My aim was a crystal with a minimum direct gap of 1.8 eV, within 0.1 eV, chosen from 14 crystals that contain nitrogen. I calculated each candidate's minimum direct gap in turn with HSE06@PBE in GPAW. Before these calculations, I had relaxed the crystal structures with LDA. Each candidate's mean atomic mass was available before the search:

| candidate | mean atomic mass (u) |
|---|---|
| Al4GaInN6 (P3m1) | 31.38 |
| Mg2SiGeN4 (P2_1) | 25.67 |
| Al2GaInN4 (P-42m) | 36.82 |
| InAlN2 (R-3m) | 42.45 |
| Os2P2NF (Pc) | 79.24 |
| AlGaInN3 (P2_1) | 42.26 |
| Zr5SiN8 (I-4) | 42.59 |
| Al4InBN6 (P3m1) | 26.47 |
| Zr3Si3N8 (R3) | 33.57 |
| Sn3N4 (P6_3/m) | 58.88 |
| Zr3N4 (Fd-3m) | 47.10 |
| Ge4SN4O (Cm) | 39.46 |
| P3N5 (Imm2) | 20.37 |
| NaNO3 (R-3c) | 17.00 |

To pick the next candidate, I leaned on a pattern seen in earlier results for crystals that contain nitrogen: where the mean atomic mass is higher, the minimum direct gap is mostly smaller.

The search opens with P3N5, whose minimum direct gap turns out to be 4.8 eV. The value is too high, so the next candidate has a higher mean atomic mass: Sn3N4, at 58.88 u, giving 1.5 eV. That is too low, so next comes a crystal with a lower mean atomic mass: Zr3N4, with 47.10 u. It gives 1.9 eV. This is the crystal I was looking for, and the search ends after three runs.